## Search over biaxial strain in the (001) plane for a target volume per atom of Ta2O5 (Pbam)

At which biaxial strain in the (001) plane does the volume per atom of Ta2O5 (Pbam) reach 16.215 Å³, within 0.060 Å³? PBEsol calculations in VASP 6.6.1 answer this. The entries for this crystal cover -3, -2, -1 and 0 % and no other settings.

First run: 0 %, giving 17.401 Å³. So far the value is too high. It is known that stretching a crystal usually gives it more volume. Accordingly −1 % is tried next and yields 16.995 Å³.

By linear estimate from the last two runs, the target lies near −2.9 %. The run at −3 %, the closest setting available, gives 16.256 Å³. The result meets the target of 16.215 Å³ within the tolerance. The search is complete.